**Finding the biaxial strain in the (001) plane at which CoNi7 (Fm-3m) reaches a target volume per atom**

Calculations with PBEsol in VASP are used to find the biaxial strain in the (001) plane at which the volume per atom of CoNi7 (Fm-3m) equals 10.275 Å³ to within 0.007 Å³. Only the settings -1.5, -1, -0.5 and 0 % were available for the runs.

Starting at 0 %, the calculation gives 10.370 Å³.

It is known that stretching a crystal usually gives it more volume. With the present value too high, the next run therefore uses -1 %, which yields 10.278 Å³. This is within the tolerance, so the search ends here.